Search among crystals that contain hafnium for a given band gap

The search covers 13 crystals that contain hafnium and looks for a band gap of 6.3 eV within 0.2 eV. Each candidate is calculated in turn with HSE06@PBE in GPAW 26.7.0. Before these calculations, each structure was relaxed with PBE.

The mean atomic mass of each candidate is already known:

| candidate | structure | mean atomic mass (u) |
|---|---|---|
| SrHfO3 | Imma | 63 |
| BaSrHf2O6 | Cmmm | 68 |
| SrCaHf2O4F4 | Pm | 52 |
| HfCO4 | Cc | 42 |
| Ba2ZrHfS3O3 | Cmmm | 69 |
| HfCd2SiN4 | Pc | 61 |
| Hf3SnO8 | P-4m2 | 65 |
| KLaHf2O6 | C2/m | 63 |
| HfSiN2O | Cm | 50 |
| HfCd2PbO6 | I4/m | 71 |
| Ba2ZrHfSO5 | Imma | 66 |
| MgHfO3 | R3c | 50 |
| CaHfO3 | cubic perovskite | 53 |

For crystals that contain hafnium, the band gap is mostly smaller where the mean atomic mass is higher, according to earlier results. The next candidate is chosen on this basis.

The search starts with HfCd2PbO6, whose band gap comes out as 2.0 eV. Too low. A candidate with a lower mean atomic mass is next, HfSiN2O (50 u), which gives 4.5 eV. Since the value is too low, the next candidate is HfCO4, whose mean atomic mass is lower (42 u). Result: 6.3 eV. This is the crystal being looked for. The search ends after three runs.